## Selecting from crystals of space group R3m by band gap

Which of 10 crystals of space group R3m has a band gap of 1.589 eV, to within 0.050 eV? To answer this, the band gap is calculated for one candidate at a time, with HSE03 in the unnamed code. All structures had first been relaxed with PBEsol, and the calculations were then done on them. The mean atomic mass is already known for every candidate and is listed in the table below.

| candidate | mean atomic mass (u) |
|---|---|
| Ga2AsP | 61.34 |
| AlGa4Sb5 | 91.47 |
| Ga5As3P2 | 63.53 |
| AlGa4As5 | 68.05 |
| GaAlAs2 | 61.64 |
| Ag4As4Se7S | 82.25 |
| Ag4Bi4Se7S | 115.77 |
| In2AsP | 83.88 |
| Al5As3P2 | 42.16 |
| In5As3P2 | 86.08 |

The choice is guided by earlier results for crystals of space group R3m, in which those with a higher mean atomic mass mostly have a smaller band gap.

The first candidate is Ag4As4Se7S, whose band gap comes out as 0.188 eV. That is too low, so the next candidate is a crystal with a lower mean atomic mass: Al5As3P2, whose mean atomic mass is 42.16 u. It gives 1.854 eV. As the result lies above the target, the next choice is Ga2AsP, with a higher mean atomic mass of 61.34 u. It gives 1.728 eV. Since the value exceeds the target, the next candidate should have a higher mean atomic mass. This is AlGa4As5, at 68.05 u, which yields 1.405 eV. From the last two results, a straight line suggests a mean atomic mass of about 64.23 u. The remaining candidate closest to this is Ga5As3P2 (63.53 u), giving 1.620 eV. This crystal is therefore the one we were looking for, and no further candidates need checking.